For Ba3In2O6 (I4/mmm), we look for the biaxial strain in the (100) plane that brings the volume per atom to 17.471 Å³, allowing a tolerance of 0.020 Å³. Each run is a calculation with PBE in the unnamed plane-wave code. The calculations are limited to a fixed set of settings, namely -2.4, -1.6, -0.8 and 0 %, and no values in between are available.

The first calculation is done at -1.6 %. It gives 17.598 Å³.

The value so far is too high. Since stretching a crystal usually gives it more volume, the next setting should lie on the side this indicates, and so we take -2.4 %, which gives 17.460 Å³.

That meets the tolerance, and we can stop after two runs.